This section finds, by PBE+rVV10L calculations in VASP 6.6.1, the biaxial strain in the (001) plane at which the density of Ca2FeCuO4 (P4/mmm) comes within 0.01 g/cm³ of 4.46 g/cm³. Calculations are available only at 0, +1.2, +2.4 and +3.6 %.

Starting at 0 %, the value obtained is 4.54 g/cm³. The result is too high. The next setting, +2.4 %, was taken on the side indicated by the fact that stretching a crystal usually lowers its density. It gave 4.37 g/cm³. A straight line through the last two runs reaches the target at about +1.1 %. The nearest available setting is +1.2 %, which gives 4.46 g/cm³. This meets the target within the tolerance. No further runs were made.